Which of 13 crystals of two elements has a static permittivity of 9.09, to within 0.30? We calculate the static permittivity with r2SCAN+D4 in the unnamed code, one candidate at a time. For reference, the table below lists the band gap of every candidate, taken from earlier calculations.

| candidate | structure | band gap (eV) |
|---|---|---|
| CdS | zinc blende | 1.57 |
| Li3N | P6/mmm | 1.50 |
| ZnS | zinc blende | 2.75 |
| Si3N4 | P6_3/m | 5.01 |
| AlAs | zinc blende | 1.80 |
| CdF2 | fluorite | 3.82 |
| AcI3 | P6_3/m | 3.31 |
| LiF | rock salt | 10.40 |
| Mg3N2 | R-3c | 1.87 |
| MgF2 | P4_2/mnm | 8.12 |
| KCl | rock salt | 5.87 |
| MgSe | P6_3mc | 3.38 |
| In2Te5 | I4/m | 1.26 |

We choose with a rule drawn from earlier results for crystals of two elements: a larger band gap mostly means a lower static permittivity.

We calculate MgF2 first and obtain 5.06. The result lies below the target. We therefore move to Si3N4, with a smaller band gap of 5.01 eV, and obtain 7.68. Fitting a straight line to the last two results gives a band gap of about 3.34 eV for the target. The best match left is AcI3, with 3.31 eV, and it gives 8.82. That matches 9.09 within the tolerance, so this crystal is the one sought, found after three runs.